### Searching crystals of space group Pmmm for a given density

The search covers 9 crystals of space group Pmmm and seeks a density of 13.177 g/cm³, within 0.200 g/cm³. Each step is one CHGNet 0.3.0 calculation in the chgnet package.

The table lists the known mean atomic mass of each candidate.

| candidate | mean atomic mass (u) |
|---|---|
| Fe2Co3Ni2Pt | 75.1 |
| W3MoO12 | 52.5 |
| Fe3CoNi2 | 57.3 |
| Co2NiIr | 92.2 |
| HfTi2TaO8 | 48.6 |
| FeCoNiPd | 70.0 |
| MnCoNi2 | 57.8 |
| WSiO4 | 46.0 |
| Mg2Cd2TeS3 | 62.2 |

Earlier results for crystals of space group Pmmm show that those with a higher mean atomic mass mostly have a higher density. This guides the choice.

Starting with Fe2Co3Ni2Pt, the calculation gives 10.725 g/cm³. Since the value is too low, the next candidate has a higher mean atomic mass: Co2NiIr, with 92.2 u. Result: 13.050 g/cm³. This is the crystal sought, and the search stops here after two runs.